I want to know at which pressure the band gap of AlB4As2N3 (Cm) comes to 0.39 eV, within 0.02 eV. To find out, I run optB88-vdW calculations in CP2K. All structures come from an earlier relaxation with r2SCAN+D3(BJ). The settings at which I am able to carry out runs are 0, 1, 2 and 3 GPa.

I begin at 1 GPa, which gives 0.52 eV. Since the result lies above the target and one run says nothing about the direction, I add a run at 2 GPa, which gives 0.38 eV. This is within the tolerance, so the search ends here. An interpolation between the runs suggests that exactly 0.39 eV corresponds to about 1.93 GPa.